## Searching crystals of space group Cmmm for a given Fermi velocity

The Fermi velocity is to be 3.706 ×10⁵ m/s, within 0.100 ×10⁵ m/s, for one of 13 crystals of space group Cmmm. Candidates are calculated singly with PBEsol, using CP2K. The crystal structures had previously been relaxed with PBE. Each candidate's mean atomic mass is already available and is listed here.

```
candidate  mean atomic mass (u)
V3Mn                         52
TaW                         182
TiVSi2                       39
NbVSi2                       50
AlW                         105
TaRe                        184
TaNb                        137
Ti3Mn                        50
VMoSi2                       51
NbMo                         94
VW                          117
TaMn                        118
TaMo                        138
```

In earlier results for crystals of space group Cmmm, the mean atomic mass and Fermi velocity mostly rise together, a higher mean atomic mass going with a higher Fermi velocity. This shapes the choice. Candidate 1 is Ti3Mn, with a Fermi velocity of 2.286 ×10⁵ m/s. Since the value falls short of the target, we choose a higher mean atomic mass: NbMo (94 u), which gives 7.761 ×10⁵ m/s. From the last two results, a straight line places the target at about 61 u in mean atomic mass. We take V3Mn (52 u) and obtain 3.697 ×10⁵ m/s. This crystal therefore meets the requirement, which ends the search.